### Dependence of the in-plane stress of CsSnBr3 (cubic perovskite) on biaxial strain in the (110) plane

This experiment determines, with PBEsol in GPAW, the biaxial strain in the (110) plane at which CsSnBr3 (cubic perovskite) has an in-plane stress within 0.04 GPa of -0.18 GPa. Calculations can be carried out at the following settings only: -1, -0.5, +0.5 and +1 %.

At +1 % the first result is 0.34 GPa.

The current result is too high. It is known that more stretching needs more tensile stress, so the search moves to -0.5 %, where the value is -0.18 GPa.

This is within the tolerance, and the search ends.